Finding a crystal with a given effective electron mass among crystals of four elements

The search covers 13 crystals of four elements. The goal is an effective electron mass within 0.020 mₑ of 0.538 mₑ, computed with PBEsol in Quantum ESPRESSO for one candidate after another.

The band gap of every candidate is known from earlier calculations and listed below.

```json
[
  {"candidate": "Li3AgH4F8", "structure": "R-3m", "band gap (eV)": 3.1},
  {"candidate": "YSc4In2N7", "structure": "Cm", "band gap (eV)": 0.8},
  {"candidate": "AlB2PN2", "structure": "I-4m2", "band gap (eV)": 0.8},
  {"candidate": "Mg2Hg2Se3S", "structure": "Fmm2", "band gap (eV)": 0.6},
  {"candidate": "AlGaCu2O4", "structure": "P-3m1", "band gap (eV)": 1.4},
  {"candidate": "Ga3In3As2P4", "structure": "Cm", "band gap (eV)": 0.3},
  {"candidate": "Ca2CdC3N6", "structure": "C2/m", "band gap (eV)": 2.9},
  {"candidate": "Al3GaAs2P2", "structure": "R3m", "band gap (eV)": 1.2},
  {"candidate": "GaBiTeO6", "structure": "P312", "band gap (eV)": 2.1},
  {"candidate": "La4SeS3O4", "structure": "Cm", "band gap (eV)": 1.0},
  {"candidate": "Na2HgSiO4", "structure": "C222_1", "band gap (eV)": 1.6},
  {"candidate": "Sr2ZrHfO6", "structure": "P4mm", "band gap (eV)": 3.5},
  {"candidate": "Cu2HgSiS4", "structure": "I-42m", "band gap (eV)": 0.5}
]
```

Earlier results for crystals of four elements show that those with a larger band gap mostly have a larger effective electron mass. This guides the choice.

We begin with Li3AgH4F8. Its effective electron mass comes out as 0.690 mₑ. This is too high, so the next candidate has a smaller band gap: GaBiTeO6, at 2.1 eV. It gives 0.518 mₑ. That matches the target of 0.538 mₑ, and the search among the crystals stops here.